Biaxial strain in the (110) plane as a control on the maximum zone-centre phonon frequency without LO shift of TiO2 (I4_1/amd)

For TiO2 (I4_1/amd), the question is which biaxial strain in the (110) plane yields a maximum zone-centre phonon frequency without LO shift of 634.3 cm⁻¹ within 1.0 cm⁻¹. Calculations with PBEsol, carried out in VASP 6.6.1, provide the answer. No settings other than -3, -2, -1 and 0 % were considered in the runs.

The search opens with a run at 0 %, which gives 621.2 cm⁻¹. Starting from an end setting, the search obtained a value below the target, so only settings on the opposite side remain under consideration. Of these, −2 % is taken next and gives 634.8 cm⁻¹.

This meets the target of 634.3 cm⁻¹ within the tolerance, which concludes the search after two runs. To reach exactly 634.3 cm⁻¹, an interpolation between the runs suggests a setting of about −1.93 %.